**Screening of crystals of space group R3m by minimum direct gap**

Using PBE+D4 in CP2K, the minimum direct gap of 13 crystals of space group R3m is calculated one candidate at a time until one lies within 0.080 eV of 1.490 eV. The mean atomic mass of each candidate is already known and is listed below.

| candidate | mean atomic mass (u) |
|---|---|
| MgZnSe2 | 62 |
| InSe | 97 |
| MgSiN2 | 20 |
| MgZnO2 | 30 |
| B4SbAsP2 | 38 |
| KBrO3 | 33 |
| Al4TeSeS2 | 47 |
| Sb2Te2Se | 116 |
| In4TeSeS2 | 91 |
| AlGaSbAs | 73 |
| ZnS | 49 |
| GaInTeSe | 98 |
| Ga4TeSeS2 | 69 |

Since earlier results for crystals of space group R3m mostly pair a higher mean atomic mass with a smaller minimum direct gap, the candidates are chosen accordingly.

The search begins with In4TeSeS2. Its minimum direct gap is 0.203 eV. This is too low, so a crystal with a lower mean atomic mass is next: ZnS, with a mean atomic mass of 49 u. It gives 2.148 eV. Joining the last two results by a straight line gives about 63 u as the mean atomic mass for the target. MgZnSe2, with 62 u, is nearest among those left and gives 1.537 eV. The crystal matches the target value 1.490 eV within the tolerance, which ends the search.